# Finding the right strain along [010] under uniaxial stress for a target minimum direct gap of BaCaHf2O6 (Pm)

Using PBEsol in VASP 6.6.1, we search for the strain along [010] under uniaxial stress that gives BaCaHf2O6 (Pm) a minimum direct gap of 3.73 eV, within a tolerance of 0.01 eV. Keep in mind that the runs are limited to 0, +0.75, +1.5 and +2.25 %.

At 0 %, the first result is 3.76 eV.

We started at the edge of the range and landed too high. From here the search can only go one way, so we try +0.75 %. This gives 3.73 eV. This lands close enough to 3.73 eV, and we stop.